Matching a wanted electron affinity within a set of sheets that contain selenium

Which of 10 sheets that contain selenium has an electron affinity of 3.8 eV, within 0.1 eV? The electron affinity is calculated for one candidate at a time, with HSEsol in VASP. All structures come from an earlier relaxation with PBE+D3(BJ). We start from known values of the band gap. Earlier calculations give them for all candidates, as listed below.

| candidate | form | band gap (eV) |
|---|---|---|
| PtSe2 | turned 180°, Se over Se | 1.4 |
| SnSe2 | 4 layers | 1.2 |
| BiSbTeSe2 | 2 layers | 0.8 |
| ZrHfSe4 | single layer | 1.0 |
| Al2SeS | parallel, Se over Al | 2.4 |
| InSe | parallel, Se over Se | 1.9 |
| BiSbSe2I2 | single layer | 1.8 |
| HfSe2 | turned 180°, Se over a hollow | 1.2 |
| GeAsSe | 2 layers | 2.5 |
| Ga4TeSe3 | 2 layers | 1.9 |

We choose candidates using a trend in earlier results for sheets that contain selenium. In these, the electron affinity is mostly smaller when the band gap is larger.

1. The first candidate is BiSbTeSe2. Its electron affinity comes out at 4.8 eV.
2. The result is above the target. The next choice is BiSbSe2I2, with a larger band gap of 1.8 eV. It gives 4.5 eV.
3. The value exceeds the target. GeAsSe, whose band gap is larger at 2.5 eV, is calculated next. It gives 3.8 eV.

This matches the target of 3.8 eV. The search stops with this crystal.